Which pressure brings the mean nearest-neighbour distance of Sn (diamond) to 2.8451 Å, within 0.0020 Å? PET-OMat-S calculations in UPET 0.3.1 are made at several settings to find out. The available settings are limited to 0, 0.5, 1, 1.5 and 2 GPa.

The search starts at 0.5 GPa, which gives 2.8684 Å. It is known that pressure usually brings the atoms closer together. The value so far being too high, 1.5 GPa was chosen next and gave 2.8448 Å. This is within the tolerance. The search ends after two runs. By interpolation, the value of exactly 2.8451 Å corresponds to about 1.487 GPa.